I search 16 crystals that contain zinc for a band gap of 2.19 eV, allowing 0.10 eV. One candidate at a time, I compute the band gap with PW91 in GPAW. The geometries come from a prior relaxation with PBE.

Known in advance is the mean atomic mass of each candidate, as follows.

| candidate | mean atomic mass (u) |
|---|---|
| Zn5BeTeS5 (P3m1) | 52.0 |
| Zn2GeSnN4 (Pc) | 47.3 |
| MgZn2O3 (Cm) | 33.8 |
| ZnHg5Se5S (Pm) | 124.6 |
| ZnF2 (rutile) | 34.5 |
| CdZnS2 (P6_3mc) | 60.5 |
| Zn3Be2Hg3S8 (P3m1) | 67.0 |
| Zn2Al3InO8 (Cm) | 32.5 |
| ZnPbTeSe (R3m) | 119.8 |
| ZnSiCl6 (R-3) | 38.3 |
| MgZn3Ge2Sn2N8 (P1) | 44.7 |
| MgZn3O4 (Cc) | 35.6 |
| ZnCd3Se4 (Cm) | 89.8 |
| ZrTiZn2O6 (R3) | 36.6 |
| ZnO (zinc blende) | 40.7 |
| Zn2Cd2HgS5 (Cm) | 71.6 |

Among crystals that contain zinc, a higher mean atomic mass has mostly gone with a smaller band gap in earlier results, and this guides my choice.

I begin with Zn3Be2Hg3S8 and get a band gap of 0.28 eV. Too low. I move to a lower mean atomic mass and choose Zn2Al3InO8 (32.5 u), which gives 2.13 eV. This crystal meets the requirement, and the search ends.